Among 11 crystals that contain tungsten, the crystal with a density of states at the Fermi level of 0.15 states/eV per atom, within 0.03 states/eV per atom, was searched for by calculating candidates individually with PBE in VASP 6.6.1.

The mean nearest-neighbour distance of each candidate, as obtained in earlier calculations, appears in the table below.

| candidate | mean nearest-neighbour distance (Å) |
|---|---|
| WMoO6 (P4/mmm) | 1.912 |
| CrWO6 (P4/mmm) | 1.851 |
| TiAl6W (P4/mmm) | 2.701 |
| NbW (I4_1/amd) | 2.802 |
| Ta2WC3 (P-3m1) | 2.216 |
| CrWSb2 (P-3m1) | 2.753 |
| Ti3W3SiGe2 (P-62m) | 2.576 |
| VWSe4 (Cmmm) | 2.483 |
| ReWO6 (P4/mmm) | 1.899 |
| RuWSi (P-62m) | 2.450 |
| VWO5 (I4mm) | 1.831 |

In previous work on crystals that contain tungsten, crystals with a larger mean nearest-neighbour distance were found for the most part to have a higher density of states at the Fermi level. This observation informed the order in which candidates were examined.

CrWSb2 was calculated first, with a density of states at the Fermi level of 0.71 states/eV per atom.

The result lies above the target. The next candidate, Ta2WC3, has a smaller mean nearest-neighbour distance (2.216 Å) and gave 0.40 states/eV per atom.

With the result above the target, the search moved to ReWO6, whose mean nearest-neighbour distance is smaller at 1.899 Å, and obtained 0.17 states/eV per atom.

This crystal thus satisfies the target of 0.15 states/eV per atom and concludes the search.